### Looking through crystals that contain aluminium for the right maximum zone-centre phonon frequency without LO shift

To find which of 11 crystals that contain aluminium has a maximum zone-centre phonon frequency without LO shift within 20 cm⁻¹ of 721 cm⁻¹, I calculated the candidates in turn with PBEsol, using VASP 6.6.1.

From earlier calculations, the mean nearest-neighbour distance of each candidate is already known:

| candidate | structure | mean nearest-neighbour distance (Å) |
|---|---|---|
| LiAlTe2 | I-42d | 2.6529 |
| Al4CoRh | P4/mmm | 2.4609 |
| AlGaAsN | Pmm2 | 2.0911 |
| AlPS4 | I-4 | 2.0915 |
| Al2O3 | Cmcm | 1.8730 |
| KAlSiO4 | P31c | 1.8316 |
| Al2PtIr | P4/mmm | 2.6160 |
| ScAl2InS6 | R3 | 2.4358 |
| AlAg | I4_1/amd | 2.8125 |
| NbAlO4 | I-4m2 | 1.9291 |
| ZnAlGaO4 | R3m | 1.9256 |

The choice was guided by earlier results on crystals that contain aluminium: those with a larger mean nearest-neighbour distance mostly have a lower maximum zone-centre phonon frequency without LO shift.

The first candidate was Al2O3. Its maximum zone-centre phonon frequency without LO shift is 749 cm⁻¹. That was too high. I tried ZnAlGaO4 next, with a mean nearest-neighbour distance of 1.9256 Å, which is larger, and found 725 cm⁻¹. So this is the crystal I was looking for, and I stopped after two runs.